This search looks for the shear strain ε_xz that brings the minimum direct gap of ZnGeP2 (chalcopyrite) to 1.14 eV within 0.01 eV. All runs use PBEsol in the unnamed plane-wave code. We can run the calculations at 0, +0.4, +0.8, +1.2 and +1.6 %, and at no other settings.

The first run, at 0 %, gives 1.24 eV.

Starting from an end setting gave a result that is too high. The search therefore proceeds in the one direction left open, to +0.4 %, where the result is 1.23 eV.

Since the value moved the right way but fell short, +1.2 % is tried next, with a result of 1.17 eV.

A straight line through the last two runs reaches the target at about +1.60 %. The nearest available setting is +1.6 %, which gives 1.14 eV.

Here the result falls within the tolerance around the target 1.14 eV, and the search ends.